### Finding the biaxial strain in the (001) plane at which NbCoCu (Imma) reaches a given volume per atom

Using PET-OMat-S in UPET 0.3.1, we search for the biaxial strain in the (001) plane at which the volume per atom of NbCoCu (Imma) lies within 0.02 Å³ of 13.10 Å³. Only the settings -1.6, -0.8, 0, +0.8 and +1.6 % are open to calculation, so the search proceeds over this list alone.

The first run, at 0 %, gives 13.30 Å³.

At this stage the value is too high. It is known that stretching a crystal usually gives it more volume, and so the setting −1.6 % should bring the value closer to the target. The run gives 13.10 Å³.

Since this is close enough to the target of 13.10 Å³, no further runs are needed.